**Tuning the uniaxial stress of MgZnO2 (Cm) by strain along [010] under uniaxial stress**

At which strain along [010] under uniaxial stress does the uniaxial stress of MgZnO2 (Cm) equal 1.87 GPa, within 0.20 GPa? Rigid-ion Morse calculations in LAMMPS are used to answer this. Runs are available at -2.4, -1.2, +1.2 and +2.4 % and at no intermediate or further settings.

Starting at +1.2 %, the calculated value is 1.00 GPa. Because more stretching needs more tensile stress, a value that is too low indicates which side to search. The next setting was +2.4 %, and the result was 1.82 GPa. This is within the tolerance, so the search ends after two runs.